Finding the pressure that gives PbS (rock salt) a chosen mean nearest-neighbour distance

At which pressure does PbS (rock salt) reach a mean nearest-neighbour distance of 2.952 Å, within 0.005 Å? We answer this with PBEsol calculations in VASP. Runs can only be done at 0, 2, 4 and 8 GPa.

A first run at 4 GPa returns 2.894 Å. Next comes 2 GPa, chosen because pressure usually brings the atoms closer together and the value so far is too low. This run gives 2.920 Å. Linearly, the last two runs point to about -0.5 GPa. Running at 0 GPa, the nearest available, yields 2.951 Å. The target of 2.952 Å is thus met within the tolerance after three runs.